Setting the lattice parameter a of GeSn2C (P-4m2) by means of the pressure

Calculations with the unnamed plane-wave code at the r2SCAN level were used to find the pressure for which the lattice parameter a of GeSn2C (P-4m2) lies within 0.0040 Å of 3.8988 Å. I could run the calculations only at the following settings: 0, 1.5, 3 and 6 GPa.

My first calculation was made at 0 GPa and gave 3.9303 Å. It is known that pressure usually shortens the lattice parameters. Because the current value was too high, this pointed to 1.5 GPa as the next setting, and the run there gave 3.9069 Å. That step moved toward the target without reaching it. The next run, further on at 3 GPa, gave 3.8850 Å. This search found no suitable setting. For the neighbouring settings 1.5 GPa and 3 GPa, the results lie on either side of 3.8988 Å, each outside the tolerance. I take 1.5 GPa, at 3.9069 Å, as the closest, and linear interpolation suggests about 2.1 GPa.